Setting the band gap of Cd5HgS6 (Pm) by means of the share of Cd replaced by Zn

To find the share of Cd replaced by Zn that gives Cd5HgS6 (Pm) a band gap of 0.99 eV within 0.03 eV, I ran a series of PBEsol calculations with VASP. I could run the calculations only at the following settings: 0, 20, 60, 80 and 100 %.

The starting point was 0 %, where the value came out as 0.67 eV. At the extreme setting used first, the result came out too low. This left settings on one side only, and the following run, at 20 %, gave 0.73 eV. Since the value moved toward the target but fell short, I went further, to 60 %, and obtained 1.00 eV. Since this value lies within the tolerance, no further runs were needed, and the search took three runs in total. Interpolating between the runs, exactly 0.99 eV would be reached at about 58.5 %.

For reference, every run mentioned in this article appears in the table below, in the sequence in which it was made.

```json
[
  {"share replaced (%)": 0, "band gap (eV)": 0.67},
  {"share replaced (%)": 20, "band gap (eV)": 0.73},
  {"share replaced (%)": 60, "band gap (eV)": 1.00}
]
```